# Finding a crystal with the wanted band gap among crystals that contain silicon

This page records a search among 9 crystals that contain silicon for a band gap of 4.04 eV (tolerance 0.20 eV). Calculations were done one by one with PBE in ABINIT. The volume per atom of each candidate is already known from earlier calculations, and I list it in the table below.

| candidate | structure | volume per atom (Å³) |
|---|---|---|
| SiSn | P3m1 | 27.94 |
| Si3SnC4 | P-43m | 11.79 |
| TiTaSi4 | Amm2 | 14.69 |
| Si3N4 | I-43d | 9.76 |
| SiO2 | I4_1/amd | 8.81 |
| SiGe2Sn | P-4m2 | 25.70 |
| SiGe5N8 | R-3m | 9.94 |
| Si2GeSn | Pmm2 | 24.73 |
| Si2As2O | Cmc2_1 | 21.04 |

In earlier results for crystals that contain silicon, the band gap is mostly smaller when the volume per atom is larger. This trend guides the choice.

1. First candidate: SiGe5N8, with 2.13 eV.
2. Too low. I moved to SiO2, whose volume per atom is smaller at 8.81 Å³, and got 5.88 eV.
3. Since the result is above the target, I picked Si3N4, with a larger volume per atom of 9.76 Å³. Its result is 4.06 eV.

This is the crystal I was looking for, so the search ends here.